### Setting the minimum direct gap of LuF3 (P-3m1) by varying the biaxial strain in the (0001) plane

At which biaxial strain in the (0001) plane does the minimum direct gap of LuF3 (P-3m1) reach 7.77 eV, within 0.02 eV? Runs with PBE in VASP 6.6.1 answer this. Runs are restricted to -1.2, 0, +1.2 and +2.4 %, and the search is confined to these settings.

First, 0 %: the run gives 7.68 eV. Since the result is too low and a single run says nothing about direction, +2.4 % is tried next. The result is 7.36 eV. A linear estimate puts the target at roughly -0.7 %, so the next run is at -1.2 %, the closest setting. It gives 7.78 eV. That result is within the tolerance, and the search stops after three runs.